Which of the crystals of space group Imm2 that contain phosphorus has the wanted mean nearest-neighbour distance

Among 8 crystals of space group Imm2 that contain phosphorus, one with a mean nearest-neighbour distance of 2.615 Å, within 0.020 Å, is sought. Calculations with PBEsol in VASP are run one candidate at a time. The following table lists the candidates with their mean atomic mass, known beforehand.

```
candidate   mean atomic mass (u)
Al3GaInP5                  42.04
HfMoP2                     84.10
B7As2P3N2                  24.75
AlIn2Sb2P                  88.52
Ga7As2P3N2                 54.20
B3As2P                     35.54
Al7As2P3N2                 32.83
TaNb2P3                    76.61
```

For crystals of space group Imm2 that contain phosphorus, earlier results link the mean atomic mass and the mean nearest-neighbour distance. A higher mean atomic mass mostly means a larger mean nearest-neighbour distance. The choice of candidates follows this rule. For Al3GaInP5, the first candidate, the calculated mean nearest-neighbour distance is 2.386 Å. The result is below the target. The next choice is Ga7As2P3N2, with a higher mean atomic mass of 54.20 u. It gives 2.230 Å. Against the rule of thumb, Ga7As2P3N2 gives a value further from the target. The mean atomic mass does not tell the whole story. We continue. Since the value is too low, we move to a higher mean atomic mass. The candidate is AlIn2Sb2P (88.52 u), which gives 2.625 Å. AlIn2Sb2P gives 2.625 Å and meets the target. The search took three runs.